Runs with PBEsol in the unnamed plane-wave code determine at which share of Ga replaced by Al the electronic permittivity of GaN (wurtzite) comes to 4.929, within 0.070. Calculations can be run at 0, 33.3, 66.7, 83.3 and 100 % only.

A first run at 33.3 % yields 5.381.

This is too high, and one run does not show which way to go. A second run at 83.3 % gives 4.764.

A straight line through the last two runs reaches the target at about 70 %. The nearest available setting, 66.7 %, gives 4.960.

That is close enough to the target, so the search stops here.